At which strain along [1-100] under uniaxial stress does the volume per atom of Zr6FeTe2 (P-62m) reach 20.608 Å³, within 0.020 Å³? Calculations with PBEsol in VASP answer this. Only the settings -3, -1.5, 0, +1.5 and +3 % are available for the runs, so the answer has to be one of these.

At 0 %, the first calculation gives 20.485 Å³.

The value so far is too low. Since stretching a crystal usually gives it more volume, the next setting to try is +1.5 %, which gives 20.613 Å³. This is within the tolerance of the target, so the search ends here.